Here the goal is a Debye temperature of 388.7 K, to within 7.0 K, among 12 crystals that contain antimony. I did the calculations one by one with PET-OMat-S+D3(BJ) in UPET.

Here are the candidates with their known mean atomic mass:

| candidate | structure | mean atomic mass (u) |
|---|---|---|
| Mg2Ge2Sb3As | C2 | 79 |
| Al2In3SbP4 | Cm | 64 |
| Al2Ga5InSb8 | Cm | 93 |
| Al12BiSb2As3P6 | P1 | 49 |
| Ga4In3Sb7 | R3m | 105 |
| In4BSb3As2 | Cm | 99 |
| GaInSb2 | P3m1 | 107 |
| In4Sb3P | P-43m | 107 |
| GaSb3Te5Se | Pm | 115 |
| AlGaSbAs | Pm | 73 |
| Ga2SbAs | P3m1 | 84 |
| CrSbO4 | Cmcm | 40 |

Among crystals that contain antimony, a higher mean atomic mass has mostly gone with a lower Debye temperature in earlier results. I relied on that when picking candidates.

1. For Ga4In3Sb7, my first candidate, the Debye temperature is 204.5 K.
2. The value is too low, so CrSbO4 is tried next for its lower mean atomic mass of 40 u. It gives 387.0 K.

This is the one, and the search ends here.